The aim is to find the thickness of a film with (100) faces at which the band gap of SnO2 (rutile) equals 1.49 eV to within 0.02 eV. I use PBE calculations carried out with Quantum ESPRESSO. For this question I was limited to 4.8, 7.2, 9.6 and 12 Å.

I begin at 4.8 Å, where I find 1.80 eV.
My first result, obtained at one limit of the settings, exceeded the target. With only one direction left to explore, I ran 7.2 Å next and obtained 1.59 eV.
Since the previous step went the right way but not far enough, the next run is at 9.6 Å. The result is 1.49 eV.
This matches the target of 1.49 eV within the tolerance, so I stopped the search after three runs.

For completeness, I list every run in the sequence in which it was carried out.

```
thickness (Å)  band gap (eV)
4.8                     1.80
7.2                     1.59
9.6                     1.49
```